The aim is to find the pressure at which SiSnPb4 (P3m1) has a lattice parameter c of 23.157 Å to within 0.040 Å, using optB88-vdW in CP2K. Calculations can only be run at the following settings: 0, 1.5, 3 and 4.5 GPa.

Starting at 0 GPa, we obtain 23.893 Å.

Because pressure usually shortens the lattice parameters, a result that is too high calls for a move towards 3 GPa. That run gives 23.375 Å.

A straight line through the last two runs reaches the target at about 4.3 GPa. The nearest available setting is 4.5 GPa, which gives 23.163 Å.

That is within the tolerance of the target, so the search stops here.